### Tuning the mean nearest-neighbour distance of CoNiPt2Si4 (Pm) through the strain along [001] under uniaxial stress

We want to know the strain along [001] under uniaxial stress for which the mean nearest-neighbour distance of CoNiPt2Si4 (Pm) comes to 2.3028 Å within 0.0005 Å. Calculations with PBEsol, carried out in VASP, will tell us. The set of possible settings is fixed: runs can be made at -1, 0, +1 and +2 %, but not at any other value.

We begin with a run at 0 %, which gives 2.3063 Å.
Since the value is too high and stretching a crystal usually moves its atoms apart, there is no need to test settings on the other side. The next run, at -1 %, produces 2.3026 Å.
This meets the target of 2.3028 Å within the tolerance, and the search is complete.
An interpolation between the runs places the exact value of 2.3028 Å at about -0.95 %.